The question here is at which pressure the Fermi velocity of ZrN (rock salt) reaches 10.81 ×10⁵ m/s, within 0.02 ×10⁵ m/s. We answer it with r2SCAN calculations in the unnamed code. We were able to run the calculations at 0, 2.5, 5, 7.5 and 10 GPa, and at no other settings.

We begin at 0 GPa, which yields 10.47 ×10⁵ m/s. The starting setting was at one end of the range, and the value it produced is too low. This leaves only settings on one side to try. We therefore continue with 5 GPa, which yields 10.64 ×10⁵ m/s.

A straight line through the last two runs reaches the target at about 10.0 GPa. The nearest available setting is 10 GPa, which gives 10.80 ×10⁵ m/s. This is within the tolerance of the target, so the search ends here.